## Dependence of the volume per atom of AlAs (zinc blende) on strain along [110] under uniaxial stress

We sought the strain along [110] under uniaxial stress at which the volume per atom of AlAs (zinc blende) reaches 23.347 Å³, within 0.040 Å³, using LAK calculations in VASP 6.6.1. The accessible settings are restricted to -3, -1.5, 0, +1.5 and +3 %.

The initial run at 0 % resulted in 23.539 Å³.

So far the result is too high. It is known that stretching a crystal usually gives it more volume. The search therefore moves to -3 %. There the value is 23.130 Å³.

The last two runs define a straight line that meets the target at roughly -1.4 %. The nearest setting we could use was -1.5 %, and it gave 23.338 Å³.

This lies within the tolerance of the target value. No further runs are needed.